Biaxial strain in the (010) plane and the mean nearest-neighbour distance of ScAlN2 (C2/m)

The task is to find the biaxial strain in the (010) plane that brings the mean nearest-neighbour distance of ScAlN2 (C2/m) to 2.1097 Å. A deviation of up to 0.0009 Å is accepted. We use CHGNet 0.3.0 in the chgnet package. We can compute results at -1.6, -0.8, 0, +0.8 and +1.6 %, and at no other setting.

First, a run at 0 %. It gives 2.1031 Å. The current result is too low. Because stretching a crystal usually moves its atoms apart, the search turned to +0.8 %, which gave 2.1077 Å. The step helped but was too small. Going on to +1.6 % gives 2.1099 Å. This is within the tolerance, and the search ends. The runs suggest, by interpolation, that 2.1097 Å is reached exactly at about +1.527 %.